The target is an elastic constant C33 of 283.33 GPa, within 9.00 GPa. There are 11 crystals that contain barium to choose from. Candidates are calculated one by one, using MACE-MPA-0 in MACE 0.3.16.

Earlier calculations give the formation energy of each candidate. The table lists them.

| candidate | formation energy (eV/atom) |
|---|---|
| BaGeSO2 (P4/mmm) | -1.543 |
| Ba2CaTa3O9 (P4/mmm) | -2.969 |
| BaBe2As2 (I4/mmm) | -0.618 |
| BaTi3O6 (P4/mmm) | -2.797 |
| Ba2Hf2Te3Se3 (P-6m2) | -1.365 |
| Ba3CaSb2O (P4/mmm) | -1.191 |
| BaSrRu2O6 (P4/mmm) | -1.877 |
| BaHfSO2 (P4/mmm) | -2.847 |
| Ba2TaGaO6 (P4/mmm) | -2.823 |
| BaCaHg2O4 (P4/mmm) | -1.517 |
| BaCa2PbSe (P4/mmm) | -0.898 |

Earlier results cover crystals that contain barium. In them, the elastic constant C33 is mostly lower where the formation energy is higher. This helps decide which candidate to try.

BaSrRu2O6 is calculated first. The result is 232.32 GPa.

Too low. The next candidate needs a lower formation energy. That is BaTi3O6, at -2.797 eV/atom. Its result is 283.36 GPa.

The value lies within the tolerance. The crystal we wanted has been found.